The question is which pressure gives Co4B3 (C2/c) a lattice parameter a of 6.2168 Å, allowing 0.0020 Å. It is settled by PBEsol calculations in the unnamed plane-wave code. Calculations are available only at the following settings: 0, 2.5, 5, 7.5 and 10 GPa.

The search begins at 10 GPa, with a result of 6.1931 Å. So far the result is too low, and pressure usually shortens the lattice parameters. The search therefore moves to 7.5 GPa, which gives 6.2041 Å. On a straight line through the previous two results the target falls at about 4.6 GPa. Running at 5 GPa, the nearest setting, gives 6.2154 Å. The search is complete after three runs, since the result lies within the tolerance.